Which strain along [110] under uniaxial stress brings the minimum direct gap of SiCO4 (I4_1md) to 4.851 eV, give or take 0.008 eV? Runs with PBEsol in VASP settle it. The available runs cover -2.4, -1.2, 0, +1.2 and +2.4 % and nothing in between.

Starting from 0 %, the calculation gives 4.891 eV.

The result lies above the target, and one run cannot tell whether to raise or lower the setting. A second run at +1.2 % probes this and gives 4.849 eV. This result falls inside the tolerance, and the search stops here.